## Finding a target density in crystals of space group P-3m1

Goal: among 13 crystals of space group P-3m1, find one whose density is 6.07 g/cm³ within 0.20 g/cm³. Calculations use PBE in ABINIT, one crystal at a time. The mean atomic mass of each candidate is already known:

| candidate | mean atomic mass (u) |
|---|---|
| Ba2NaLiPd2H6 | 43.62 |
| NbAl2Ru3 | 75.01 |
| BaCd2Sb2 | 121.13 |
| Ti3TaN4 | 47.57 |
| TiAl | 37.42 |
| ScInCu2O4 | 43.86 |
| K3Cr2AgO8 | 32.65 |
| Al3Pd2 | 58.76 |
| K2Pb7 | 169.84 |
| Sc2GaInS6 | 46.68 |
| YScAl2O6 | 28.38 |
| Ga3Pt2 | 119.87 |
| MgAl2C2 | 20.46 |

We use a trend from earlier results for crystals of space group P-3m1: where the mean atomic mass is higher, the density is mostly higher. First candidate: YScAl2O6, with 4.19 g/cm³. Too low. Next is Al3Pd2, whose mean atomic mass is higher, at 58.76 u. The result is 5.99 g/cm³. This is the crystal we wanted. We stop here.